**Adjusting the biaxial strain in the (0001) plane to give AlGaInSb3 (P3m1) a chosen mean nearest-neighbour distance**

For AlGaInSb3 (P3m1), the task is to find the biaxial strain in the (0001) plane at which the mean nearest-neighbour distance comes to 2.671 Å, give or take 0.002 Å. The runs were done with PET-OMat-S+D3(BJ) in UPET 0.3.1. Since the calculations can only be done at -3.6, -2.4, -1.2 and 0 %, the question really comes down to which of these settings gets closest.

A first run at 0 % gives 2.686 Å.

The current result is too high, and stretching a crystal usually moves its atoms apart. Putting those two together, the next setting to try was -1.2 %. It gave 2.678 Å.

If the value changed linearly, the target would be reached near -2.3 %. So the next run is at -2.4 %, the nearest setting available, giving 2.670 Å.

That is close enough to 2.671 Å, so no further runs were needed.

So you can follow the steps, I have put all the runs in a table in the order they were made.

```
strain (%)  mean nearest-neighbour distance (Å)
0                                         2.686
-1.2                                      2.678
-2.4                                      2.670
```